Our target is a density of states near the Fermi level of 1.8 states/eV per atom, with a tolerance of 0.1 states/eV per atom, somewhere among 10 crystals that contain palladium. We calculate the candidates one by one with optB88-vdW in CP2K 2026.2. We did not relax the structures with the same method: that step was done with PBEsol. For every candidate, the mean atomic mass is known beforehand and given below.

```
candidate,structure,mean atomic mass (u)
TiPd2Ir,Heusler,113
Pd2Pt,P-3m1,136
NiPd2IrGe2,P-4m2,102
TiAgPd2,Heusler,92
LiAl2Pd,Heusler,42
PdGe,Pnma,90
Ni2Pd3PtSi3,Amm2,80
TiZnPd2,Heusler,82
TiHgPd2,Heusler,115
TiPdSi2,Pmc2_1,53
```

For crystals that contain palladium, earlier results suggest that the density of states near the Fermi level is mostly higher when the mean atomic mass is higher. The choice of candidates follows this trend.

Our first calculation, for LiAl2Pd, gives a density of states near the Fermi level of 0.2 states/eV per atom. Since the value is too low, we pick TiHgPd2, whose mean atomic mass is higher at 115 u. The calculation gives 0.9 states/eV per atom. That is too low, so the next candidate has a higher mean atomic mass: Pd2Pt, with 136 u. It gives 1.8 states/eV per atom. That settles it after three runs: this crystal is the one we were looking for.